### Finding the biaxial strain in the (001) plane that sets the volume per atom of NbVZnCdO7 (P1)

This search finds the biaxial strain in the (001) plane for which the volume per atom of NbVZnCdO7 (P1) equals 14.74 Å³ within 0.02 Å³. Calculations: CHGNet 0.3.0, the chgnet package. The available settings are -3, -2, -1 and 0 %. No other settings can be run.

We start at -3 %. The result is 14.44 Å³. Because stretching a crystal usually gives it more volume, a result that is too low calls for a move toward -2 %. That run gives 14.60 Å³.

A straight line through the last two points gives about -1.1 %. The nearest available setting is -1 %. It yields 14.73 Å³. That is close enough to 14.74 Å³. The search stops after three runs.